Screening crystals that contain cadmium by formation energy

The question was which of 14 crystals that contain cadmium reaches a formation energy of −2.19 eV/atom within 0.07 eV/atom, and we answered it by calculating one candidate at a time with r2SCAN in the unnamed plane-wave code. The mean nearest-neighbour distance of every candidate is available from earlier calculations and is collected here.

| candidate | structure | mean nearest-neighbour distance (Å) |
|---|---|---|
| Zn5Cd2Te6S | R3m | 2.619 |
| MgBe4CdTe6 | P3 | 2.508 |
| CdSiO3 | R-3 | 1.864 |
| Zn2CdCo6Si3 | Cmmm | 2.377 |
| Ba4TlCdSn2 | R-3m | 3.656 |
| CdNiO2 | P3m1 | 1.990 |
| Cd6SeS5 | P-62m | 2.719 |
| MgCd2Se2S | I-4m2 | 2.565 |
| Zn3Cd2Se2S3 | Cm | 2.396 |
| CdAu2SiTe4 | I-42m | 2.642 |
| Cd3TeSeS | Imm2 | 2.645 |
| Mg2Zn3CdO6 | Cm | 1.983 |
| CdHgTeSe | P3m1 | 2.720 |
| CdSn5S6 | C2/m | 2.746 |

Earlier results for crystals that contain cadmium show that those with a larger mean nearest-neighbour distance mostly have a higher formation energy, which guides the choice among these candidates.

Starting with MgCd2Se2S, we obtain −1.01 eV/atom.

Too high, so a smaller mean nearest-neighbour distance was needed next. CdSiO3, with a mean nearest-neighbour distance of 1.864 Å, yields −2.21 eV/atom.

The target, −2.19 eV/atom, is thus matched within the tolerance, and the search ends with this crystal after two runs.